# Strain along [010] under uniaxial stress as a control on the transverse strain of Al6GaInN8 (Pm)

We ask at which strain along [010] under uniaxial stress the transverse strain of Al6GaInN8 (Pm) reaches -0.294 %, within 0.060 %, and answer this with PET-MAD-S 1.6 calculations in UPET. Calculations are available only at the following settings: -2.4, -1.2, +1.2 and +2.4 %.

The search opens with a run at -1.2 %, which gives 0.282 %. The current value is too high, and the physics offers a clear guide here: a crystal that is stretched in one direction usually shrinks across it. Following this, the search turns to +2.4 %, where the value is -0.583 %.

Fitting a straight line to the last two results gives an estimate of about +1.2 %. The nearest available choice is +1.2 %, where the calculation returns -0.286 %. That result is close enough to the target, so no further runs are needed. In total the search took three runs.